Adjustment of share of B replaced by C for a prescribed density of Cr2B (I4/mcm)

At which share of B replaced by C does the density of Cr2B (I4/mcm) reach 6.815 g/cm³, within 0.020 g/cm³? This is determined by calculations with SevenNet-l3i5 in SevenNet 0.13.0. No settings other than 0, 25, 50, 75 and 100 % were considered in the calculations.

First, a run at 75 % is performed, giving 7.019 g/cm³.

The value is too high. Since one run does not show which way to go, a second run is made at 25 %. It gives 6.826 g/cm³. The target 6.815 g/cm³ is thereby reached within the tolerance, and no further runs were made.